We look for a crystal with a band gap of 1.588 eV, within 0.100 eV, among 15 crystals that contain bromine. Candidates are calculated one at a time with PBE+D3, using VASP. All calculations used structures that had been relaxed beforehand with PBE+D3(BJ).

For each candidate, the mean atomic mass is already known and is given in the following table.

<table>
<tr><th>candidate</th><th>mean atomic mass (u)</th></tr>
<tr><td>BiSbS2Br2 (Pmn2_1)</td><td>92</td></tr>
<tr><td>Au2IBr (Amm2)</td><td>150</td></tr>
<tr><td>Zn2AsBr (R3m)</td><td>71</td></tr>
<tr><td>SbSBr (Pnma)</td><td>78</td></tr>
<tr><td>Bi4AsTe4Br (C2/m)</td><td>150</td></tr>
<tr><td>CdGeBr2O2 (Pmm2)</td><td>63</td></tr>
<tr><td>BiSBr (Pnma)</td><td>107</td></tr>
<tr><td>Bi4AsSe4Br (C2/m)</td><td>131</td></tr>
<tr><td>LiInI2Br2 (P2/m)</td><td>89</td></tr>
<tr><td>ZnCd3Br2Cl6 (P3m1)</td><td>65</td></tr>
<tr><td>Bi4AsTe3SeBr (Cm)</td><td>145</td></tr>
<tr><td>CaCdBr4 (P2/m)</td><td>79</td></tr>
<tr><td>Bi3SbS4Br4 (Pm)</td><td>100</td></tr>
<tr><td>Zn3CdBr2Cl6 (P3m1)</td><td>57</td></tr>
<tr><td>Zn2BrCl3 (P3m1)</td><td>53</td></tr>
</table>

Earlier results for crystals that contain bromine show that those with a higher mean atomic mass mostly have a smaller band gap. This guides the choice of candidates.

1. The first candidate is LiInI2Br2, and its band gap comes out at 1.443 eV.
2. That is too low. A candidate with a lower mean atomic mass is needed, so SbSBr (78 u) comes next and gives 1.626 eV.

The result lies within the tolerance, which makes this the crystal the search set out to find.